Here we look for the pressure at which the change in volume per atom of CoMo2 (fluorite) equals -1.7 %, within 0.1 %, based on LDA calculations in SIESTA. Runs are available only at the following settings: 1.5, 3, 4.5 and 6 GPa.

A first run at 1.5 GPa yields -0.6 %. Since the first value, taken at one end of the available settings, was too high, the remaining candidates all lie on a single side. Next comes 3 GPa, and it gives -1.1 %. The last two runs, joined by a straight line, give an estimate of about 4.8 GPa. The next run therefore goes to 4.5 GPa, the nearest available setting, giving -1.7 %. This is close enough to -1.7 %, so no further runs are needed.